We want to find the biaxial strain in the (100) plane at which CuBSe2 (I-42d) has a density of 5.675 g/cm³, give or take 0.004 g/cm³. To find it, we run r2SCAN in VASP. Runs exist for -0.5, 0, +0.5 and +1 %. Those are the only settings we can pick from.

The first run, at −0.5 %, gives 5.733 g/cm³.

The value so far is too high. We know that stretching a crystal usually lowers its density, so the next setting should lie on the side that corrects this. That points to +0.5 %, which gives 5.674 g/cm³.

Since this is within the tolerance of the target value, there is no need for another run.